Which of 9 crystals that contain tantalum reaches a degree of spin polarisation near the Fermi level of 75.3 % within 3.0 %? We answer this by calculating each candidate in turn with PBE in VASP 6.6.1. The structures come from a prior relaxation with PBEsol.

We start from the mean atomic mass, which the table gives for each candidate.

```
candidate           mean atomic mass (u)
Ti3Ta3C4 (P3m1)                     73.4
TaMnB4 (R3m)                        46.5
TaFeSn2O6 (P4/mmm)                  57.0
TaFeGe2O6 (P4/mmm)                  47.8
Ba2TaFeO6 (P4/mmm)                  60.7
TaFePb2O6 (P4/mmm)                  74.7
TiTa2VGe4 (P2/m)                    93.9
TaCrC2 (R-3m)                       64.2
TaCrO4 (Cmmm)                       49.5
```

Earlier work on crystals that contain tantalum shows the degree of spin polarisation near the Fermi level mostly falling as the mean atomic mass rises, so candidates with a higher mean atomic mass are expected to have a lower degree of spin polarisation near the Fermi level.

1. The first candidate is Ba2TaFeO6, and its degree of spin polarisation near the Fermi level comes out as 51.4 %.
2. Since the value lies below the target, we choose a lower mean atomic mass and calculate TaFeGe2O6 (47.8 u), which gives 74.4 %.

This crystal meets 75.3 %, and the search concludes.